Target lattice parameter c of Na2Ag2TeSe (P4mm): search over share of Ag replaced by Au

Sought: the share of Ag replaced by Au that gives Na2Ag2TeSe (P4mm) a lattice parameter c of 7.307 Å, within 0.003 Å. All runs were made with PBEsol in VASP 6.6.1. No settings other than 0, 25, 50, 75 and 100 % were considered in the calculations.

A first run is made at 50 %. It gives 7.266 Å. The value is too low. Since one run does not show which way to go, a second run is made at 0 %. It gives 7.308 Å. The target 7.307 Å is thereby reached within the tolerance, and no further runs were made.